For Ge2Sn2TeSe3 (P4/mmm), we look for the pressure at which the mean nearest-neighbour distance comes to 2.908 Å within 0.002 Å. All runs use PBEsol and are done in VASP 6.6.1. Runs can be done at 0, 0.5, 1 and 2 GPa, but not at any setting in between or beyond.

A first calculation at 0 GPa yields 2.925 Å. The value we have is too high, and we know that pressure usually brings the atoms closer together. That points us to 1 GPa. This run gives 2.908 Å. This lies within the tolerance, and we stop here after two runs.